The search concerns 9 crystals that contain antimony, of which one with a density of 9.08 g/cm³ (within 0.20 g/cm³) is wanted. Each density is calculated separately with PBEsol in VASP. The mean atomic mass of each candidate is already known and is listed below.

```
candidate              mean atomic mass (u)
Al4GaSb4As (Cm)                        74.0
Ga2In4Sb5As (P3m1)                    106.9
AgSbS2 (R-3)                           73.4
Al3GaSbAs3 (Pmm2)                      62.1
B3SbAs2 (I-4m2)                        50.7
In6Sb2As3P (P31m)                      99.0
CuSbSe2O8 (Pm)                         39.3
TmNiSb (half-Heusler)                 116.5
Ga2SbAs (F-43m)                        84.0
```

Among crystals that contain antimony, a higher density is mostly seen where the mean atomic mass is higher, according to earlier results. This guides the selection.

The first candidate is CuSbSe2O8, for which a density of 4.52 g/cm³ is obtained. This is too low, so a crystal with a higher mean atomic mass is taken next: In6Sb2As3P, with 99.0 u. It gives 5.53 g/cm³. Too low a value is obtained, so the search moves to a higher mean atomic mass. For TmNiSb, with 116.5 u, the result is 9.45 g/cm³. The last two results, joined by a straight line, suggest a mean atomic mass of about 114.8 u. Among those left, Ga2In4Sb5As (106.9 u) is closest, and it gives 5.63 g/cm³. No crystal was found. To reach 9.08 g/cm³, a mean atomic mass between 106.9 u and 116.5 u would be required according to the results and the search rule, and no untried candidate has one. The value for TmNiSb, 9.45 g/cm³, came closest.